## Selecting from crystals that contain lead by minimum direct gap

Runs with PBE in VASP are used to find a crystal with a minimum direct gap of 1.8 eV, within 0.1 eV. There are 12 crystals that contain lead to choose from, and they are calculated one at a time. The following table gives the formation energy of each candidate. The values come from earlier calculations.

```
candidate	formation energy (eV/atom)
MgCd2PbO4 (Amm2)	-1.331
ScTaPb2O6 (Pmm2)	-2.360
HfTi2Pb3O9 (Cmmm)	-2.384
BaPbBr2F2 (R-3m)	-2.141
BaTi2PbO6 (Fm-3m)	-2.692
Ba2Sn3PbO9 (P4/mmm)	-1.915
Sc2SnPbO6 (Pmn2_1)	-2.391
CdSnPb4Te6 (P-3m1)	-0.367
Sr2HfPbO6 (Amm2)	-2.487
SiGe3SnPbN8 (Pm)	0.144
Zn2Pb2Te3Se (R3m)	-0.364
TaAlPb2O6 (P4/mmm)	-2.210
```

For crystals that contain lead, earlier results link formation energy and minimum direct gap. A higher value of one mostly comes with a lower value of the other. The choice of candidates follows this.

The first candidate is MgCd2PbO4. Its minimum direct gap comes out as 1.6 eV. This result is too low. A crystal with a lower formation energy is therefore next. This is Ba2Sn3PbO9, with a formation energy of -1.915 eV/atom. It gives 1.3 eV. The value for Ba2Sn3PbO9 moved away from the target. This shows that the formation energy is only part of the picture. The search proceeds. Since the result falls short of the target, BaTi2PbO6 follows, with a lower formation energy of -2.692 eV/atom, and yields 1.8 eV. This value is close enough to the target. No further crystal is checked.